To find out which share of Si replaced by Ge gives Si (diamond) a volume per atom of 21.9 Å³, within 0.1 Å³, we carry out a series of Tersoff calculations in LAMMPS. Calculations are available only at the following settings: 0, 25, 50, 75 and 100 %.

At 25 %, the first run gives 20.6 Å³. This is too low, and from one run alone we cannot tell which way to go. A second run at 0 % gives 20.0 Å³. From a linear estimate based on the last two runs, the target should be reached near 79 %. The closest setting we can use is 75 %, and it yields 21.9 Å³. This is within the tolerance, so 75 %, with 21.9 Å³, answers the question after three runs.